# Finding the biaxial strain in its plane that gives PbSe (single layer) a chosen maximum zone-centre phonon frequency without LO shift

The aim is to find the biaxial strain in its plane that brings the maximum zone-centre phonon frequency without LO shift of PbSe (single layer) to 180.49 cm⁻¹, to within 0.80 cm⁻¹. Each run is a calculation with LDA in CP2K 2026.2. Calculations are available only at -2, -1, 0, +1 and +2 %.

A first run at −2 % yields 167.41 cm⁻¹.

The search began at the end of the range of settings, where the result came out too low. This leaves settings on one side only. With 0 % the calculation gives 176.34 cm⁻¹.

A straight line through the last two runs reaches the target at about +0.9 %. The nearest available setting is +1 %, which gives 180.16 cm⁻¹.

The result is within the tolerance, and with that the search is complete after three runs.